The question was at which biaxial strain in the (0001) plane the volume per atom of Bi2TeSeS (R3m) reached 28.93 Å³, within 0.02 Å³. We answered it with SevenNet-l3i5+D3(BJ) calculations in SevenNet. We could run the calculations at -1, -0.5, 0, +0.5 and +1 % and at no other settings.

We started at 0 %. The result was 28.77 Å³. So far the result was too low. It is known that stretching a crystal usually gives it more volume. That pointed to +1 % as the next setting. The run gave 28.92 Å³. This was within the tolerance. The search stopped.